### Selecting from crystals of space group F-43m on the basis of minimum optical phonon frequency

Using SIESTA 5.4.2 at the PBEsol level, we calculate the minimum optical phonon frequency of 13 crystals of space group F-43m one at a time until a value of 118.59 cm⁻¹, within 7.00 cm⁻¹, is found. The candidates are listed below together with their bulk modulus, as obtained in earlier calculations.

```
candidate	bulk modulus (GPa)
Zn4WO7	162.05
TiInFeCo	197.25
KMg2Ga	24.35
ZnGa4CdO8	178.70
Li2AlRu	90.04
KGaIn2	29.09
Li2AlAg	61.39
Li2AgGe	65.26
NaTlGeF6	35.43
LiTlGeF6	33.81
KNaGeF6	36.60
Li2AlPd	70.35
LiInPtSn	97.72
```

Earlier results for crystals of space group F-43m indicate that those with a higher bulk modulus mostly also have a higher minimum optical phonon frequency, and this trend guides the choice of candidates. We begin with KMg2Ga, for which the minimum optical phonon frequency is 94.73 cm⁻¹. The result is below the target, so KNaGeF6, with a higher bulk modulus of 36.60 GPa, is calculated next and gives 27.02 cm⁻¹. The result for KNaGeF6 moved away from the target, contrary to the rule of thumb, indicating that the bulk modulus alone does not determine the outcome. The search therefore continues. Since the result lies below the target, the next candidate should have a higher bulk modulus. The choice is LiInPtSn (97.72 GPa), giving 97.92 cm⁻¹. Since the result lies below the target, the next candidate should have a higher bulk modulus. The choice is ZnGa4CdO8 (178.70 GPa), giving 122.22 cm⁻¹. The result agrees with 118.59 cm⁻¹ within the tolerance, so this crystal is the one sought.